Searching crystals of four elements for a wanted elastic constant C11

The question was which of 14 crystals of four elements had an elastic constant C11 of 106.8 GPa, within 10.0 GPa. We calculated the elastic constant C11 one candidate at a time, with PET-OMat-S in UPET 0.3.1. Each candidate had a mean nearest-neighbour distance from previous calculations. These values are listed below.

```json
[
  {"candidate": "Zn4CdFeAu2", "structure": "R-3m", "mean nearest-neighbour distance (Å)": 2.6569},
  {"candidate": "Cr4WMo3N8", "structure": "P-3m1", "mean nearest-neighbour distance (Å)": 2.0818},
  {"candidate": "CoCu2AuSn4", "structure": "P3m1", "mean nearest-neighbour distance (Å)": 2.6149},
  {"candidate": "InAuPdSb", "structure": "P3m1", "mean nearest-neighbour distance (Å)": 2.7840},
  {"candidate": "Zn2AlAgTe4", "structure": "I-42m", "mean nearest-neighbour distance (Å)": 2.6800},
  {"candidate": "LiFePO4", "structure": "R-3", "mean nearest-neighbour distance (Å)": 1.6710},
  {"candidate": "MgCd4Te4Se", "structure": "R3m", "mean nearest-neighbour distance (Å)": 2.7991},
  {"candidate": "Zr2TiTaN4", "structure": "P4/mmm", "mean nearest-neighbour distance (Å)": 2.2378},
  {"candidate": "V2NiPdSi2", "structure": "R3m", "mean nearest-neighbour distance (Å)": 2.3927},
  {"candidate": "Zn3Hg3SeS5", "structure": "P3m1", "mean nearest-neighbour distance (Å)": 2.4272},
  {"candidate": "InNiAuSn", "structure": "P3m1", "mean nearest-neighbour distance (Å)": 2.6475},
  {"candidate": "MgZn2HgS4", "structure": "P3m1", "mean nearest-neighbour distance (Å)": 2.4037},
  {"candidate": "KVCuN2", "structure": "P-4m2", "mean nearest-neighbour distance (Å)": 2.1613},
  {"candidate": "Al2GaSbN4", "structure": "P3m1", "mean nearest-neighbour distance (Å)": 1.9560}
]
```

Among crystals of four elements, a larger mean nearest-neighbour distance had mostly gone with a lower elastic constant C11 in earlier results. We used this to choose.

1. The search began with LiFePO4, which gave 147.4 GPa.
2. Above the target. A crystal with a larger mean nearest-neighbour distance was needed. We took Al2GaSbN4 (1.9560 Å), which gave 263.1 GPa.
3. The result for Al2GaSbN4 moved away from the target. This went against the rule of thumb. So mean nearest-neighbour distance was not all that counted. The search went on. Since the result is too high, we moved to a larger mean nearest-neighbour distance and calculated V2NiPdSi2 (2.3927 Å), obtaining 176.7 GPa.
4. From the last two results, a straight line pointed to a mean nearest-neighbour distance near 2.7460 Å. We took InAuPdSb, whose mean nearest-neighbour distance was 2.7840 Å. It gave 87.9 GPa.
5. We drew a straight line through the last two results. It reached the target at a mean nearest-neighbour distance of about 2.7007 Å. The closest remaining candidate was Zn2AlAgTe4 (2.6800 Å). It gave 58.2 GPa.
6. The value for Zn2AlAgTe4 went the wrong way. Mean nearest-neighbour distance did not explain everything. We kept searching. A smaller mean nearest-neighbour distance should raise the result. Candidate CoCu2AuSn4 (2.6149 Å) gives 111.0 GPa.

This was the one. It met the target of 106.8 GPa, and the search ended after six runs.